The task is to find, among 11 crystals of space group P4_2/mmc, one with a density of states near the Fermi level of 0.23 states/eV per atom to within 0.02 states/eV per atom. Candidates are calculated one by one with PBE in VASP.

The following table gives, for each candidate, the mean nearest-neighbour distance as found in earlier calculations.

```
candidate  mean nearest-neighbour distance (Å)
TiH                                      1.869
FeO                                      1.915
CuS                                      2.305
SrHgN                                    2.389
GeH                                      2.092
MoH                                      1.837
CuSe                                     2.434
CoO                                      1.879
SrInN                                    2.390
PdSe                                     2.469
CuO                                      1.960
```

For crystals of space group P4_2/mmc, earlier calculations indicate that the density of states near the Fermi level is mostly lower where the mean nearest-neighbour distance is larger. The selection of candidates follows this trend.

1. For SrHgN, the first candidate, the density of states near the Fermi level comes out at 0.30 states/eV per atom.
2. With the result above the target, PdSe follows, having a mean nearest-neighbour distance of 2.469 Å, which is larger. Its result is 0.24 states/eV per atom.

The result falls within the tolerance of the target, so this is the crystal being sought.